The share of Ge replaced by Si at which Ge2N2O (Cmc2_1) reaches a given volume per atom

The question here is what share of Ge replaced by Si brings the volume per atom of Ge2N2O (Cmc2_1) to 13.9 Å³, within 0.1 Å³. Runs with r2SCAN in VASP are used to find it. Within this data set, results can only be looked up at 0, 25, 50, 75 and 100 %.

The first setting tried is 75 %, and the result is 12.3 Å³. The result lies below the target. To learn which way to go, a second run is made at 25 %, giving 13.3 Å³.

Since the last step did not go far enough, 0 % is tried next, and it gives 13.9 Å³. This is within the tolerance, and the search ends after three runs.

Below, the runs described in this section are gathered in one table, kept in the order in which they were made.

| share replaced (%) | volume per atom (Å³) |
|---|---|
| 75 | 12.3 |
| 25 | 13.3 |
| 0 | 13.9 |